Among 9 silver-doped crystals, the search looks for a change in volume per atom of 2.58 %, within 0.10 %. Each candidate receives its own calculation with LDA in SIESTA.

The following table gives the distance to the site's neighbours of each candidate from earlier calculations.

```
candidate   crystal structure                                                             defect  mean distance to neighbours (Å)
CdCu2SnTe4              I-42m                                         Ag-doped, cell of 32 atoms                           2.7099
CuInS2                  I-42d                                         Ag-doped, cell of 32 atoms                           2.4589
InAs              zinc blende                                         Ag-doped, cell of 32 atoms                           2.5142
Li2CuO2                  Immm                                         Ag-doped, cell of 25 atoms                           2.1042
Mg4GeSnO8                P3m1                                         Ag-doped, cell of 28 atoms                           2.2823
ZnGaInTe4                 I-4                                         Ag-doped, cell of 35 atoms                           2.7322
SrH2                 fluorite                                         Ag-doped, cell of 48 atoms                           2.6483
Na2MgZnAs2              P-4m2  Ag-doped, −2% biaxial strain in the (001) plane, cell of 24 atoms                           2.7955
CdHgTeS                   R3m                                         Ag-doped, cell of 28 atoms                           2.6311
```

In earlier results for silver-doped crystals, the change in volume per atom is mostly smaller when the distance to the site's neighbours is larger. The candidates are chosen with this in mind.

The search starts with Ag-doped Li2CuO2, whose change in volume per atom comes out at 2.94 %. The result exceeds the target. The search moves to a larger distance to the site's neighbours and takes Ag-doped Mg4GeSnO8 (2.2823 Å), which gives 2.63 %. This crystal is the one the search looks for, so the search stops here.